**Finding the biaxial strain in the (10-10) plane that gives Al2SbAs (P3m1) a chosen band gap**

The target is a band gap of 0.6 eV for Al2SbAs (P3m1), within 0.1 eV, and the variable to adjust is the biaxial strain in the (10-10) plane. Each run was a calculation with mBJ in VASP 6.6.1. All structures had first been relaxed with PBEsol, and these relaxed structures were then used for the calculations. Only a fixed set of settings was available for the calculations, namely -3.6, -2.4, -1.2 and 0 %, so the answer has to be one of these.

A first run was made at 0 %, and the result is 1.0 eV. The first run used the setting at one end of the available range, and the value it gave was too high. This meant that only the settings on one side of it were left to try, so the next run used −2.4 %, which gave 0.8 eV. The last step went the right way but not far enough, so the next run was further on, at −3.6 %. It gives 0.6 eV. This is close enough to 0.6 eV to meet the tolerance, and so the search ended.